The target is a volume per atom of 17.84 Å³ ± 0.02 Å³ for Ru3SiGe4 (P3m1). The required biaxial strain in the (0001) plane is found from PET-OMat-S runs in UPET 0.3.1. Calculations are available only at -2.25, -1.5, -0.75 and 0 %.

The first run, at 0 %, gives 18.12 Å³. Because stretching a crystal usually gives it more volume, a value that is too high points to −1.5 %. It gives 17.83 Å³. After two runs, the result at −1.5 %, 17.83 Å³, matches the target. Interpolated, the setting for exactly 17.84 Å³ is about −1.448 %.